**Screening crystals that contain oxygen by density**

We search 10 crystals that contain oxygen for a density of 3.91 g/cm³, with a tolerance of 0.10 g/cm³, calculating one candidate at a time with PBE in CP2K 2026.2.

Each candidate is listed below together with its mean atomic mass, which is known in advance.

| candidate | structure | mean atomic mass (u) |
|---|---|---|
| CaOsSO2 | P4/mmm | 58.87 |
| Ba3Hf2TaO9 | P4/mmm | 72.93 |
| SiAsPO7 | P2_1 | 24.60 |
| BaZrSi2O7 | Imma | 36.07 |
| TiSnO4 | P-3m1 | 38.43 |
| ZrHfSiO6 | P2 | 43.75 |
| TaAl2SbO8 | P2 | 40.39 |
| ZnCdO2 | Cmmm | 52.45 |
| Li4NbSbO6 | C2 | 28.20 |
| HfTi3O8 | P2/c | 37.51 |

To guide the choice, we rely on earlier results for crystals that contain oxygen: where the mean atomic mass is higher, the density is mostly higher as well. The search begins with ZnCdO2, for which the result is 5.67 g/cm³. The result is above the target, so we move to a crystal with a lower mean atomic mass. We choose HfTi3O8 (37.51 u), which gives 5.07 g/cm³. The value lies above the target, and the next choice is therefore Li4NbSbO6, with a lower mean atomic mass of 28.20 u. Its result is 4.21 g/cm³. A linear estimate from the last two results suggests a mean atomic mass of about 24.95 u. Among those left, SiAsPO7 is nearest, with 24.60 u. Its result is 3.91 g/cm³. That is within the tolerance, so the search ends here after four runs.